The aim is to find, among 10 crystals that contain titanium, one with a band gap of 2.24 eV, within 0.10 eV. Candidates are calculated one after another with LDA in ABINIT 10.8.3.

Known values of the formation energy, from earlier calculations, are listed for each candidate below.

```
candidate,structure,formation energy (eV/atom)
Hf3TiO8,Pmm2,-3.798
Ti3Al,P6_3/mmc,-0.298
TiNbMo2,Heusler,-0.116
ZrTiPb2S2O4,I4mm,-2.196
HfTiO4,I-4m2,-3.675
TiGeO4,F-43m,-2.535
Ba2ZrTiO6,P4/mmm,-3.580
ZrTiPb2O6,P4mm,-2.700
BaTi2PbO6,I4mm,-3.082
ZrTi3O8,P2/m,-3.479
```

In crystals that contain titanium, as earlier results show, the band gap mostly falls as the formation energy rises: a higher formation energy goes with a smaller band gap. This guides the search.

BaTi2PbO6 is calculated first. The result is 1.88 eV. Too low. The search moves to a lower formation energy and takes ZrTi3O8 (-3.479 eV/atom). Its result is 2.02 eV. Since the value is too low, HfTiO4 is chosen next for its lower formation energy, -3.675 eV/atom. It gives 2.30 eV. This is the crystal the search was aiming for.